**Finding the strain along [0001] under uniaxial stress that gives GaInN2 (P3m1) the right minimum direct gap**

To settle which strain along [0001] under uniaxial stress yields a minimum direct gap of 0.85 eV for GaInN2 (P3m1), within 0.01 eV, a series of GLLB-SC calculations was run in GPAW. Before these calculations, the crystal structures had been relaxed with a different method, PBEsol. Runs are available at -1, -0.5, 0, +0.5 and +1 % and at no other settings.

To begin with, a run at 0 % gives 0.94 eV.

That is too high, but a single run does not reveal which way to go, so a second run follows at -1 %. It gives 1.02 eV.

A straight line through the last two runs reaches the target at about +1.12 %. The nearest available setting is +1 %, which gives 0.84 eV.

That falls inside the tolerance, which brings the search to a close.